**A search over share of Ni replaced by Pd for the wanted volume per atom of NiSi2 (fluorite)**

The goal is a volume per atom of 14.5 Å³ for NiSi2 (fluorite), within 0.1 Å³. We look for the share of Ni replaced by Pd that gives it. The runs use MS0 in VASP. Nothing between the listed points is computed. The available settings are 0, 25, 50, 75 and 100 %.

The search begins at 75 %, which gives 15.2 Å³.

Too high. With only one point, the direction is unclear. A second run at 50 % gives 14.5 Å³.

This is close enough to 14.5 Å³. We are done, after two runs.